The task: find the share of Hg replaced by Cd at which the longitudinal speed of sound of HgSe (zinc blende) comes to 3.463 km/s, within 0.050 km/s. The runs use WC in SIESTA 5.4.2. We may pick from 0, 25, 50, 75 and 100 %. No other setting can be run.

At 25 %, the first run gives 3.087 km/s. That is too low. One run does not show which way to go. So a second run follows at 0 %. It gives 2.963 km/s. This step made things worse. A run on the other side, at 50 %, gives 3.207 km/s. Still short of the target. Going further, to 75 %, gives 3.370 km/s. By a straight line through the last two points, the target lies at about 89 %. The run at 100 %, the nearest setting, gives 3.635 km/s. No setting meets the tolerance. The target of 3.463 km/s lies between the results for 75 % and 100 %, which are neighbours. Neither is close enough. The closest is 75 %, with 3.370 km/s. A straight line between the two results reaches the target at about 84 %.